### Finding the share of Cd replaced by Zn at which CdS (wurtzite) reaches the wanted density

The question here is at which share of Cd replaced by Zn the density of CdS (wurtzite) reaches 4.60 g/cm³, within 0.03 g/cm³. I answered it with PET-OMat-S calculations in UPET 0.3.1. Keep in mind that we can run it at 0, 33.3, 66.7, 83.3 and 100 %, and at no other setting.

Starting at 33.3 %, the result was 4.46 g/cm³.

This is below the target, but a single run doesn't show which way to move. A second run at 0 % gave 4.58 g/cm³.

That meets the target within the tolerance, so there was no need to go further. In all, the search used two runs.